## Searching among crystals that contain arsenic for a given Young's modulus

Here we search 12 crystals that contain arsenic for a Young's modulus of 60 GPa, allowing 6 GPa either way. Every calculation is a PET-OMAD-S run in UPET 0.3.1, made for one candidate before moving on. We begin with the formation energy of each candidate, known from previous calculations and set out below.

| candidate | structure | formation energy (eV/atom) |
|---|---|---|
| AlIn4As5 | Cm | -0.2378 |
| AgGeAs | P4_2/mmc | 0.3550 |
| TaNbMo2As8 | P1 | -0.4307 |
| Al3In2As3P2 | R3m | -0.3414 |
| Ga3In3Sb4As2 | Cm | -0.1142 |
| Al4Ga3As2P5 | R3m | -0.4664 |
| AlGa2In3AsP5 | P1 | -0.3019 |
| AlGa2Sb2As | Cm | -0.1835 |
| Ta2Nb4AsP5 | Imm2 | -1.0136 |
| Ga4Cu2AsPSe4 | C222 | -0.4202 |
| Mg6AsP3 | R-3m | -0.4633 |
| Al2Ga2Sb3As | Pm | -0.1716 |

We are guided by earlier results for crystals that contain arsenic: within this group, a higher formation energy mostly goes with a lower Young's modulus.

The search opens with Al3In2As3P2, which gives 84 GPa. The result is above the target. The next candidate should have a higher formation energy, and AlIn4As5, at -0.2378 eV/atom, gives 67 GPa. Drawing a straight line through the two most recent results, we expect the target near a formation energy of -0.1951 eV/atom. The closest remaining candidate is AlGa2Sb2As, at -0.1835 eV/atom, which yields 76 GPa. The value for AlGa2Sb2As lies further from the target than before. The formation energy is evidently not all that counts, and we proceed. To bring the value down, we move to Ga3In3Sb4As2, whose formation energy of -0.1142 eV/atom is higher. Its result is 59 GPa. Ga3In3Sb4As2 meets the target with 59 GPa, after four runs.